## A hunt through crystals of space group Pa-3 for a target elastic constant C44

Among 8 crystals of space group Pa-3, we calculate the elastic constant C44 of one candidate at a time with PBE in VASP, looking for one within 2 GPa of 41 GPa. Previous calculations provide a starting point: the volume per atom of each candidate, shown here.

| candidate | volume per atom (Å³) |
|---|---|
| FeS2 | 13.154 |
| RuS2 | 14.995 |
| RuTe2 | 22.473 |
| RuSe2 | 17.988 |
| AlAs | 21.614 |
| PtSb2 | 23.378 |
| InAs | 27.042 |
| ZnS2 | 17.972 |

Among crystals of space group Pa-3, a larger volume per atom has mostly gone together with a lower elastic constant C44 in earlier results. That helps decide which candidate to try.

The search begins with RuSe2, giving 77 GPa.

The result is above the target, so we turn to a crystal with a larger volume per atom, namely PtSb2 (23.378 Å³), which gives 44 GPa.

The value lies above the target. A crystal with a larger volume per atom should help, so InAs (27.042 Å³) is next, giving 25 GPa.

Here the search runs out of options. The results and the rule behind the search agree that the volume per atom should lie between 23.378 Å³ and 27.042 Å³, and no candidate we have not yet tried comes within those bounds. For comparison, PtSb2 got closest, at 44 GPa.